From 13 crystals of two elements, a crystal with an effective electron mass of 0.564 mₑ, within 0.020 mₑ, is to be found. Candidates are calculated singly with PBEsol in VASP.

Earlier calculations give the following values of minimum direct gap for the candidates.

| candidate | structure | minimum direct gap (eV) |
|---|---|---|
| Ba2S3 | I4_1md | 1.50 |
| Na2Te | antifluorite | 2.03 |
| CdSe | wurtzite | 0.53 |
| BaH2 | Pnma | 3.16 |
| Ga3Os | P4_2/mnm | 0.86 |
| Cs3Bi | Fm-3m | 0.82 |
| GaN | R-3m | 1.15 |
| BaBr2 | Pnma | 4.10 |
| SiC | zinc blende | 4.44 |
| ZnS | wurtzite | 2.15 |
| GeO2 | P6_422 | 3.27 |
| Ga2Te5 | I4/m | 0.73 |
| As2O5 | Fdd2 | 2.18 |

Earlier results for crystals of two elements show that those with a larger minimum direct gap mostly have a larger effective electron mass. This is used to guide the choice of candidates.

An effective electron mass of 0.453 mₑ is obtained for As2O5, the first candidate.

Too low. A larger minimum direct gap is chosen next, that of BaH2 (3.16 eV), which yields 0.580 mₑ.

This matches 0.564 mₑ within the tolerance, so the search is concluded with this crystal.